# SiO2 (P6_3/mmc): matching a target formation energy through the share of Si replaced by Ge

For SiO2 (P6_3/mmc), we looked for the share of Si replaced by Ge at which the formation energy was −2.3084 eV/atom, give or take 0.0700 eV/atom. We ran revPBE+D3(BJ) in VASP at one setting after another. We could only run calculations at 0, 25, 50, 75 and 100 %, so we limited the search to these settings.

The first run, at 50 %, gave −1.9608 eV/atom. That was too high. To learn which way the value changed, we ran a second calculation at 100 %, which gave −1.2744 eV/atom.

Using a linear estimate from the last two runs, we expected the target at about 25 %. The run at 25 %, the nearest available setting, gave −2.3005 eV/atom. Since this was close enough to the target of −2.3084 eV/atom, no further runs were needed.

The runs described so far are gathered in the following table, in the order in which they were done.

```
share replaced (%)  formation energy (eV/atom)
50                                     −1.9608
100                                    −1.2744
25                                     −2.3005
```